Searching crystals that contain lanthanum for a target volume per atom

We are looking among 11 crystals that contain lanthanum for one with a volume per atom of 21.07 Å³, give or take 0.40 Å³. Candidates are calculated one by one with SevenNet-l3i5 in SevenNet 0.13.0. Each candidate's mean atomic mass is known beforehand and is listed here.

| candidate | mean atomic mass (u) |
|---|---|
| KLaTi2O6 (Pmm2) | 37.0 |
| LaScAl2O6 (I-42m) | 33.4 |
| La2SeO2 (P-3m1) | 77.8 |
| LaAgSO (I-4m2) | 73.7 |
| LaScGa2O6 (I-42m) | 41.9 |
| LaHfNO2 (Imma) | 72.7 |
| NaLaTa2O7 (I-4m2) | 57.8 |
| LaLuAl2O6 (I-42m) | 46.4 |
| LaNbPb2O6 (Pmm2) | 74.2 |
| La2ScInO6 (Fm-3m) | 53.4 |
| BaLiLaTeO6 (F-43m) | 50.7 |

Within crystals that contain lanthanum, the volume per atom is mostly larger when the mean atomic mass is higher, based on earlier results. We lean on that here. For the first candidate, LaScGa2O6, the volume per atom is 11.29 Å³. We fell short, so the next pick has a higher mean atomic mass. That is La2SeO2, with 77.8 u, giving 20.89 Å³. So this is the one, and the search ends here.